## Tuning the mean nearest-neighbour distance of MgZnNF (P-6m2) by biaxial strain in the (0001) plane

We want the biaxial strain in the (0001) plane at which MgZnNF (P-6m2) has a mean nearest-neighbour distance of 1.9835 Å, with a tolerance of 0.0030 Å. Each run is a PBEsol calculation in Quantum ESPRESSO. For this question, the set of allowed settings is fixed: -3, -2, -1 and 0 %.

We start at -1 %. The result is 2.0057 Å.

At this point the result is too high. It is known that stretching a crystal usually moves its atoms apart. Applying this, the next setting is -3 %, and the run gives 1.9652 Å.

A straight line through the last two runs reaches the target at about -2.1 %. The nearest available setting is -2 %, and it gives 1.9854 Å.

This result is within the tolerance, and the search ends after three runs.